# Finding the biaxial strain in the (001) plane that gives Ba2ScNbO6 (Fm-3m) its target in-plane stress

The question for Ba2ScNbO6 (Fm-3m) is at which biaxial strain in the (001) plane its in-plane stress reaches -5.9 GPa, within 0.5 GPa. We are answering it with PBEsol calculations in VASP. We can carry out the calculations at -1.6, -0.8, +0.8 and +1.6 %, and at no other settings.

First up is the run at -0.8 %, which gives -2.8 GPa.
So far the result is too high. Since more stretching needs more tensile stress, we moved to -1.6 % next, and that gave -5.9 GPa.
At -1.6 % we get -5.9 GPa, close enough to -5.9 GPa, and the search ends after two runs.